The task: among 11 crystals with the hcp structure, find one whose elastic constant C12 is 168.0 GPa, within 7.0 GPa. We run MACE-MPA-0 in MACE 0.3.16 for one crystal at a time. Here is the mean nearest-neighbour distance of each candidate, as found in earlier calculations.

```
candidate  mean nearest-neighbour distance (Å)
Sc                                      3.1920
Mg                                      3.1751
Be                                      2.1950
Hf                                      3.1318
Os                                      2.6859
Zn                                      2.6523
Ag                                      2.9402
Ni                                      2.4874
Ru                                      2.6657
Na                                      3.7197
Cu                                      2.5702
```

Earlier results give us a rule of thumb for crystals with the hcp structure. When the mean nearest-neighbour distance is larger, the elastic constant C12 is mostly lower. This guides which candidate we try.

1. We start with Zn. The result is 55.5 GPa.
2. We are below the target. So we look for a smaller mean nearest-neighbour distance. Ni, at 2.4874 Å, gives 166.6 GPa.

It meets the target within the tolerance. We have found our crystal.